The aim of this part was to find the share of S replaced by Se at which the formation energy of Li3PS4 (I-42m) reached -0.775 eV/atom, within 0.009 eV/atom. To answer this, calculations were run with PBE in Quantum ESPRESSO 7.5. For this question, the available settings were 0, 25, 50, 75 and 100 %, and each run used one of these values.

I started at 75 %, which gave -0.812 eV/atom. The value was below the target. Since one run could not show the direction, a second run was made at 25 %, which gave -0.899 eV/atom. The last two runs, joined by a straight line, pointed to about 96 %. Since the nearest available setting was 100 %, the run was made there. It gave -0.770 eV/atom. As this was close enough to -0.775 eV/atom, the search was finished.